# Tuning of the lattice parameter a of Al3B5As8 (Pm) by pressure

For Al3B5As8 (Pm), the pressure giving a lattice parameter a of 6.122 Å within 0.009 Å is located with PBE+D3(BJ) calculations in the unnamed plane-wave code. Results can be obtained at 0, 1.5, 3 and 6 GPa and at no intermediate or additional settings.

Starting at 0 GPa, the result is 6.191 Å. It is known that pressure usually shortens the lattice parameters. With the current value too high, 1.5 GPa was therefore chosen next, and 6.149 Å was obtained. From a straight line through the last two results, the target is expected at about 2.5 GPa. The run at 3 GPa, the nearest possible, gives 6.104 Å. No setting meets the target. The target of 6.122 Å lies between the results for the neighbouring settings 1.5 GPa and 3 GPa, but neither result is within the tolerance. The closest is 3 GPa, with 6.104 Å. A straight-line interpolation between the two reaches the target at about 2.4 GPa.